**Which of the crystals of space group P4mm has the wanted elastic constant C12**

The task is to find, among 14 crystals of space group P4mm, a crystal with an elastic constant C12 of 15 GPa, within 3 GPa. We calculate the elastic constant C12 for one candidate after another, with PBE in the unnamed code. Before starting, it helps to recall the mean nearest-neighbour distance of the candidates, known from earlier calculations:

```
candidate    mean nearest-neighbour distance (Å)
HfAlCu2                                   2.6138
TiSnPb2O6                                 2.0614
Pb2BrClF2                                 2.7623
Cs2Rb2BrCl3                               3.5613
HfTi2Pb3O9                                2.0336
Hf2Si2PI                                  2.6850
Hf2Sn2PI                                  2.8850
Hf2Si2PCl                                 2.6381
Hf2Si2PBr                                 2.6631
La2SbBrF2                                 2.7809
HfTiPb2O6                                 2.0515
TaAlCu2                                   2.5945
La2AsClF2                                 2.6966
Hf3TiC2N2                                 2.2003
```

Among crystals of space group P4mm, a larger mean nearest-neighbour distance has mostly gone together with a lower elastic constant C12 in earlier results. This helps us decide which candidate to try next.

We begin with Hf2Sn2PI, which gives 69 GPa. Since the value is too high, the next candidate should have a larger mean nearest-neighbour distance. We take Cs2Rb2BrCl3, with 3.5613 Å, which gives 15 GPa. That matches the target of 15 GPa, so this is the crystal we wanted, and the search is complete after two runs.